The band gap of crystals that contain zinc and a search for a target value

The question here is which of 12 crystals that contain zinc has a band gap of 0.78 eV, within 0.06 eV. The band gap is calculated one candidate at a time with optB88-vdW in VASP. A separate method, r2SCAN, was used to relax the crystal structures before these calculations were made.

Before the search starts, the mean atomic mass of each candidate is known. The values are given below.

| candidate | structure | mean atomic mass (u) |
|---|---|---|
| Zn4TeSe2S | P3m1 | 72 |
| Zn2Cd2TeS3 | R3m | 72 |
| ZnPb3Se4 | Pm-3m | 125 |
| ZnCu2PbSe4 | I-4 | 89 |
| InGaZnO4 | R3m | 45 |
| MgZn3O4 | Cmmm | 36 |
| Zn5PbSe6 | P3m1 | 84 |
| La2Zn17 | R-3m | 73 |
| ZnSnP2 | I-42d | 62 |
| ZnGeP2 | I-42d | 50 |
| MgZnCd2Se4 | Cm | 79 |
| ZnSiP2 | I-42d | 39 |

Among crystals that contain zinc, the band gap has mostly been found to decrease as the mean atomic mass becomes higher in earlier results, so this helped decide which candidate to try next.

The search starts with Zn2Cd2TeS3, which gives 0.00 eV. Since the result is below the target, a crystal with a lower mean atomic mass is chosen next. This is ZnSiP2, whose mean atomic mass is 39 u, and it gives 1.39 eV. A straight line through the two latest results points to a mean atomic mass near 53 u. The remaining candidate closest to this is ZnGeP2 (50 u). The calculation yields 1.22 eV. This is too high, so the next candidate has a higher mean atomic mass: ZnSnP2, with 62 u. It gives 0.75 eV. After four runs, ZnSnP2 is found to meet the target, with 0.75 eV.